This section describes how I searched for the biaxial strain in the (001) plane at which the minimum direct gap of Ta2SbAsO8 (P1) equals 2.95 eV within 0.01 eV, with calculations at the r2SCAN level in GPAW. Only -1.5, -0.75, 0, +0.75 and +1.5 % can be used as settings.

Starting at 0 %, I obtain 2.97 eV. Because the result is too high and a single point gives no direction, the next run was at +1.5 %. It yields 3.02 eV.

Drawing a straight line through the two most recent results puts the target at roughly -0.60 %. The nearest setting I can use is -0.75 %. It gives 2.95 eV. This is within the tolerance of the target, so I stopped the search here.